## Finding the strain along [100] under uniaxial stress at which TiCrCN (P4/mmm) has a desired Fermi velocity

Calculations with PBEsol in Quantum ESPRESSO were used to locate the strain along [100] under uniaxial stress at which the Fermi velocity of TiCrCN (P4/mmm) came to 3.33 ×10⁵ m/s, within 0.01 ×10⁵ m/s. The crystal structures had been relaxed with LDA before these calculations. Only the settings -3, -2, -1 and 0 % were available for the calculations.

The search began at 0 %, which gave 3.39 ×10⁵ m/s. With the first result too high at an end of the available range, all remaining candidates lay on a single side. -1 % was tried next and gave 3.33 ×10⁵ m/s. This met the target of 3.33 ×10⁵ m/s within the tolerance, completing the search after two runs.